Screening crystals that contain chlorine for a target band gap

The search covers 11 crystals that contain chlorine, looking for one with a band gap of 1.37 eV, within 0.30 eV. Each candidate is calculated separately with G0W0@LDA in ABINIT 10.8.3. The atomic positions and cell shapes were taken from PBEsol relaxations done beforehand.

The following table lists the known mean atomic mass of each candidate.

```
candidate	structure	mean atomic mass (u)
Sr2H2BrCl	P4mm	48.8
AgCl	CsCl type	71.7
SrCl2	fluorite	52.8
NaCl	rock salt	29.2
PbCl2	fluorite	92.7
CsPbCl3	cubic perovskite	89.3
CsSnBrCl2	P4/mmm	80.5
RbBr2Cl	P4/mmm	70.2
CaCl2	rutile	37.0
SrClF	P4/nmm	47.4
SrCl2	Pnnm	52.8
```

Earlier results for crystals that contain chlorine show that those with a higher mean atomic mass mostly have a smaller band gap. This guides the choice of the next candidate.

The search starts with NaCl, whose band gap turns out to be 8.08 eV. The result lies above the target. We move to a crystal with a higher mean atomic mass, CsSnBrCl2 (80.5 u), and get 1.19 eV. That is close enough to the target to end the search, after two runs, with this crystal.